Goal: among 10 crystals that contain molybdenum, a crystal with a density of 11.641 g/cm³ (within 0.300 g/cm³). Each candidate was run singly with PET-OMat-S in UPET. The table gives the known mean atomic mass of every candidate.

| candidate | mean atomic mass (u) |
|---|---|
| CrMoB8 (C2/m) | 23 |
| LaVMo2 (P2/m) | 95 |
| Rb4MoSe2S2 (Cmm2) | 73 |
| TaAl2W3Mo2 (C2) | 122 |
| Li2ZrMoO6 (R3) | 30 |
| TiMo3 (Cmmm) | 84 |
| MoSnPbC (P3m1) | 108 |
| MnCoNi4Pt2Mo8 (I4/mmm) | 94 |
| HfMoN2 (P4/mmm) | 76 |
| Zr2NbMoB8 (Pmmm) | 38 |

Guide for the choice: in earlier results for crystals that contain molybdenum, those with a higher mean atomic mass mostly also had a higher density.

1. The first crystal calculated was CrMoB8, with a result of 4.853 g/cm³.
2. Below target, so the search went to MnCoNi4Pt2Mo8, whose mean atomic mass of 94 u is higher. Result: 11.417 g/cm³.

The value fell within the tolerance, so the search ended with this crystal.